Tuning the minimum direct gap of SrSb2O6 (P-31m) through the biaxial strain in the (0001) plane

The question addressed by these HSE06@PBE calculations in GPAW is at which biaxial strain in the (0001) plane the minimum direct gap of SrSb2O6 (P-31m) equals 4.800 eV, within a tolerance of 0.060 eV. Structural relaxation was carried out in advance with PBE, and the values were calculated for those structures. Only the settings -1.5, 0, +1.5 and +3 % were available for the runs.

A first calculation at +3 % returns 4.018 eV. The opening run sat at one end of the available settings, and the value it produced was too low. The remaining candidates all lie on one side, so 0 % comes next. Its result is 4.664 eV.

The direction was correct, but the step fell short. Continuing to -1.5 % gives 4.960 eV. Both neighbouring settings, -1.5 % and 0 %, miss the tolerance, although the target of 4.800 eV lies between their results. The search therefore reports 0 % as the closest, with 4.664 eV. Interpolating linearly between the two results gives an estimate of about -0.7 %.